We sought the pressure at which the density of Al4As3N (Amm2) reaches 3.825 g/cm³, within 0.020 g/cm³, using PET-MAD-S 1.6 calculations in UPET. The accessible settings are restricted to 0, 2, 4, 6 and 8 GPa.

At 0 GPa, the first calculation gave 3.743 g/cm³. So far the result is too low. It is known that pressure raises the density. The search therefore moves to 2 GPa. There the value is 3.830 g/cm³. This lies within the tolerance of the target value. No further runs are needed. From interpolation between the runs, exactly 3.825 g/cm³ corresponds to about 1.89 GPa.